The mean nearest-neighbour distance of W3MoSe4S4 (Cm) as a function of biaxial strain in the (100) plane: locating a target value

At what biaxial strain in the (100) plane does the mean nearest-neighbour distance of W3MoSe4S4 (Cm) reach 2.460 Å, to within 0.001 Å? We answer this with GFN1-xTB calculations in tblite 0.8.0. Since calculations could be done at -1.6, -0.8, 0, +0.8 and +1.6 % only, the question must be answered among these values.

We begin at 0 % and obtain 2.450 Å. The value so far is too low. Since stretching a crystal usually moves its atoms apart, the next setting to try is +1.6 %, which gives 2.460 Å. Since this is within the tolerance of the target value, the search is complete after two runs.